**Finding the biaxial strain in the (0001) plane at which ZrHf3Mo8 (R3m) reaches a chosen density**

Calculations with PBEsol in the unnamed plane-wave code are used to find out which biaxial strain in the (0001) plane brings the density of ZrHf3Mo8 (R3m) to 10.988 g/cm³, to within 0.020 g/cm³. Calculations can only be carried out at the following settings: -1.6, -0.8, 0, +0.8 and +1.6 %.

The first run, at 0 %, gives 10.955 g/cm³. The current result is too low. From physics it is known that stretching a crystal usually lowers its density. Following this, the next run used -0.8 % and gave 11.039 g/cm³. The search ends without a match. The results for -0.8 % and 0 % bracket the target of 10.988 g/cm³, but both are outside the tolerance, and there is no setting between them. The nearest result is 10.955 g/cm³, from 0 %. Drawing a straight line between the two results gives an estimate of about -0.31 % for the target.